The question addressed here is what biaxial strain in the (11-20) plane gives Ti3GeO8 (P3m1) a mean nearest-neighbour distance of 1.790 Å, within 0.001 Å. It is answered by a sequence of PBEsol calculations in GPAW 26.7.0. Calculations are available only at the following settings: -1, 0, +1 and +2 %.

The search begins at 0 %, where the result is 1.783 Å.

So far the result is too low. It is known that stretching a crystal usually moves its atoms apart. The search therefore moves to +1 %, which yields 1.786 Å.

A straight line through the last two runs reaches the target at about +2.3 %. The nearest available setting is +2 %, which gives 1.790 Å.

The target is thus met at +2 %, with a value of 1.790 Å. The search took three runs.

For reference, all runs are summarised below in chronological order.

| strain (%) | mean nearest-neighbour distance (Å) |
|---|---|
| 0 | 1.783 |
| 1 | 1.786 |
| 2 | 1.790 |